# Matching a desired band gap among crystals that contain tin

One of 13 crystals that contain tin is wanted with a band gap of 1.486 eV, within 0.100 eV. Candidates are calculated one at a time with PBE, using PySCF. The geometry of each crystal came from an earlier relaxation with PBEsol, a method other than the one used for the values here.

The mean atomic mass of all candidates is already available and is shown below.

```
candidate                  mean atomic mass (u)
ZrSnO3 (cubic perovskite)                  51.6
Ge2SnTe3 (Cm)                             107.8
SnPbO3 (cubic perovskite)                  74.8
IrSn2 (fluorite)                          143.2
Ca2ZrSnO6 (Fm-3m)                          38.6
CdSnO3 (R-3)                               55.8
Sn2SeS (P2_1/m)                            87.1
Si7Sn (P-4m2)                              39.4
Ge2SnO6 (C222)                             40.0
Nb2SnC (P6_3/mmc)                          79.1
EuSn3 (Cu3Au type)                        127.0
Si6GeSn (P-42m)                            45.0
TaGeSnC (P3m1)                             96.1
```

In earlier calculations on crystals that contain tin, a higher mean atomic mass has mostly been accompanied by a smaller band gap, which gives the search a sensible direction. The calculation begins with TaGeSnC and returns 0.000 eV. That is too low, so the next candidate should have a lower mean atomic mass: ZrSnO3, with 51.6 u. It gives 1.725 eV. Following a straight line through the last two points leads to a mean atomic mass of about 57.8 u. The best match left is CdSnO3, with 55.8 u, and the calculation returns 1.073 eV. After three runs, the search ends without a match. Judging by the results gathered so far and the rule that steered the search, the crystal we are looking for should have its mean atomic mass somewhere between 51.6 u and 55.8 u, yet none of the candidates still untried falls in that window. The nearest result came from ZrSnO3, at 1.725 eV.